We sought the biaxial strain in the (010) plane at which the maximum zone-centre phonon frequency without LO shift of Si4Ge3Sn (Pmm2) reaches 337 cm⁻¹, within 1 cm⁻¹, using GFN1-xTB calculations in tblite. Within this study, runs can be made at 0, +1.5, +3 and +4.5 % and at no other setting.

We started at 0 %, which gives 354 cm⁻¹. +1.5 % was tried next, because the first run, made at the end of the range of settings, gave a value that was too high and left candidates on one side only. It gave 347 cm⁻¹. At +3 %, the setting closest to the linear estimate of +3.6 %, the result is 340 cm⁻¹. Because the previous step did not go far enough, the next run was at +4.5 %. It gives 333 cm⁻¹. No setting reached the target of 337 cm⁻¹. The neighbouring settings +3 % and +4.5 % bracket it, but neither result lies within the tolerance. The closest is +3 %, with 340 cm⁻¹, and linear interpolation between the two results places the target at about +3.6 %.